**The surface energy of films with (11-20) faces and the search for a target value**

Goal: a surface energy of 0.536 J/m² ± 0.040 J/m² among 13 films with (11-20) faces. Candidates are calculated one by one (PBE, the unnamed code).

Mean nearest-neighbour distance for each candidate, from earlier calculations:

| candidate | crystal structure | film | mean nearest-neighbour distance (Å) |
|---|---|---|---|
| Al2AsP(11-20) | R-3m | 5.5 Å | 2.5366 |
| KSbO3(11-20) | R-3 | 11.0 Å | 2.1181 |
| MgZn3O4(11-20) | P3m1 | 4.9 Å | 1.9165 |
| Si2GeC(11-20) | P3m1 | 5.2 Å | 1.9982 |
| NaFeO2(11-20) | R-3m | 4.6 Å | 1.9915 |
| CoPtSi4(11-20) | R-3m | 5.9 Å | 2.3117 |
| WSi3C4(11-20) | P3m1 | 6.2 Å | 1.8386 |
| AlGaPN(11-20) | R3m | 7.0 Å | 1.9365 |
| Si3PbC4(11-20) | P3m1 | 8.1 Å | 1.8498 |
| LiSiGe(11-20) | R3m | 11.6 Å | 2.4842 |
| In2SbP(11-20) | P3m1 | 8.9 Å | 2.6288 |
| CdSnTe3(11-20) | R3m | 4.4 Å | 2.8611 |
| GaIn4P5(11-20) | R3m | 6.2 Å | 2.4992 |

The choice is guided by earlier results for films with (11-20) faces: a larger mean nearest-neighbour distance mostly means a lower surface energy.

Si3PbC4(11-20) comes first and yields 0.965 J/m². Too high. Next is KSbO3(11-20), whose mean nearest-neighbour distance is larger (2.1181 Å). Result: 0.540 J/m². The result meets 0.536 J/m² within the tolerance, and this crystal is the one looked for.